The task is to find, among 11 crystals that contain cobalt, a crystal with a longitudinal speed of sound of 5.938 km/s, to within 0.100 km/s. Each candidate is calculated separately with MACE-MPA-0 in MACE 0.3.16. The mean nearest-neighbour distance of each candidate has been calculated before. These results are collected below.

| candidate | structure | mean nearest-neighbour distance (Å) |
|---|---|---|
| CoNiW2 | Pmmm | 2.640 |
| CoPtRu6Si8 | Pm | 2.409 |
| TiAl2Co | R3m | 2.578 |
| Ti3Co3SiGe2 | P-62m | 2.446 |
| ZrHfCo4Si3Ge | Amm2 | 2.367 |
| InCoSn2 | P-6m2 | 2.676 |
| MnFeCoNi | P2/m | 2.505 |
| Co3Ir2Ru | P3m1 | 2.535 |
| CoCuSn8 | C222 | 2.707 |
| Co3Au | Cu3Au type | 2.618 |
| Co11Rh | Pmm2 | 2.469 |

Among crystals that contain cobalt, a larger mean nearest-neighbour distance has mostly gone with a lower longitudinal speed of sound in earlier results. This helps us decide which candidate to try. Our first calculation is for TiAl2Co. The longitudinal speed of sound is 5.396 km/s. We are below the target, so the next crystal should have a smaller mean nearest-neighbour distance. Co3Ir2Ru fits, with 2.535 Å, and gives 5.657 km/s. A straight line through the last two results puts the target at a mean nearest-neighbour distance of about 2.489 Å. Of the crystals left, MnFeCoNi comes nearest, with 2.505 Å. It gives 5.642 km/s. This is a setback. MnFeCoNi lands further from the target, contrary to the rule of thumb, which shows that the mean nearest-neighbour distance is not the only factor. We keep searching. We are below the target, so the next crystal should have a smaller mean nearest-neighbour distance. Co11Rh fits, with 2.469 Å, and gives 5.957 km/s. The calculation for Co11Rh gives 5.957 km/s, which is close enough. This is the answer.